A Debye temperature of 261.07 K, within 7.00 K, is the target of this search among 10 crystals of space group P-4m2 that contain molybdenum. For each candidate, the Debye temperature is obtained from a separate SevenNet-0 calculation in SevenNet 0.13.0. The volume per atom of each candidate, known from earlier calculations, is listed below.

| candidate | volume per atom (Å³) |
|---|---|
| Al2RuMo5 | 15.273 |
| Ca2FeMoSi2 | 20.597 |
| MoSiC2 | 11.608 |
| Re2WMo5 | 15.868 |
| Nb5Pt2Mo | 17.332 |
| TaCo3Ru3Mo | 13.440 |
| VAl2Mo5 | 15.181 |
| La2FeMoSi2 | 21.554 |
| NbPt2Mo5 | 16.187 |
| Al2WMo5 | 15.446 |

Candidates are selected using a trend found in earlier results for crystals of space group P-4m2 that contain molybdenum: those with a larger volume per atom mostly have a lower Debye temperature. A first calculation is made for NbPt2Mo5, yielding 272.39 K. A larger volume per atom is sought in the next candidate because the last result lies above the target. This leads to Nb5Pt2Mo, with 17.332 Å³, which gives 258.78 K. This is within the tolerance around the target of 261.07 K, so this crystal is the one sought. The search is ended after two runs.